### Search over biaxial strain in the (0001) plane for a target mean nearest-neighbour distance in Mo2TeSe2S (P3m1)

At what biaxial strain in the (0001) plane does the mean nearest-neighbour distance of Mo2TeSe2S (P3m1) come to 2.5328 Å, within 0.0004 Å? To answer this, we ran calculations with MACE-MPA-0+D3(BJ) in MACE at a sequence of settings. Our runs are restricted to 0, +0.5, +1 and +1.5 %, which means any answer must come from among these points.

A first run at 0 % yielded 2.5268 Å.

The value obtained so far was too low, and since stretching a crystal usually moves its atoms apart, the search moved to +1 %, which gave 2.5326 Å. The result matches the target of 2.5328 Å within the tolerance, and with two runs made the search was finished.